Runs with optB88-vdW in CP2K are used to locate the biaxial strain in the (10-10) plane at which the minimum direct gap of Li4NCl (R-3m) equals 2.090 eV, within 0.010 eV. Settings that can be run are limited to -1.5, 0, +1.5 and +3 %.

Starting at 0 %, the result is 2.024 eV. Too low. One run does not show which way to go, so a second run at -1.5 %: 2.092 eV. That meets the target 2.090 eV within tolerance. Search stopped after two runs.